The task is to locate the strain along [001] under uniaxial stress for which the minimum direct gap of YScAlN3 (Imm2) equals 0.87 eV, with a tolerance of 0.01 eV. All runs use LDA in VASP. Because the runs were restricted to 0, +1.2, +2.4 and +3.6 %, intermediate settings are not considered here.

The first run, at 0 %, gives 0.92 eV.

Because the opening run at the extreme end of the range already produced a value above the target, the search could move in one direction only. At +1.2 % the result was 0.87 eV. That value is acceptable, and the search is complete.